Calculations with r2SCAN in VASP 6.6.1 were made for one candidate after another, to find among 10 crystals of space group P2_1/c one with a formation energy of −1.11 eV/atom within 0.09 eV/atom.

Values of the volume per atom, taken from earlier calculations, were available for all candidates and are listed below.

| candidate | volume per atom (Å³) |
|---|---|
| RbAuCl4 | 30.375 |
| HgP2 | 23.205 |
| Pb2O3 | 15.655 |
| Cd2SiGeO6 | 9.772 |
| Zn2SiSnO6 | 9.612 |
| SiGeO4 | 8.546 |
| ZrS2 | 20.693 |
| ZnP2 | 19.570 |
| TiGeO4 | 9.907 |
| CdP2 | 23.468 |

In earlier results for crystals of space group P2_1/c, those with a larger volume per atom had mostly shown a higher formation energy. The candidates were selected on this basis.

1. The first candidate was HgP2, with a formation energy of 0.02 eV/atom.
2. The result exceeded the target, and Pb2O3, whose volume per atom was 15.655 Å³, was chosen for its smaller volume per atom. It gave −1.14 eV/atom.

This crystal met the tolerance, and the search stopped after two runs.